Using the unnamed code with PBE, we search for the strain along [001] under uniaxial stress that brings the volume per atom of SrHgPBr (Pmm2) to 32.1 Å³ within 0.1 Å³. The accessible settings are restricted to -2, -1, 0, +1 and +2 %.

At +2 %, the result is 32.5 Å³. The result so far is too high. Given that stretching a crystal usually gives it more volume, 0 % is run next and yields 31.9 Å³. From a straight line through the last two points, the target lies near +0.7 %. The run at +1 %, closest to it, yields 32.2 Å³. The result lies within tolerance, so the search stops after three runs.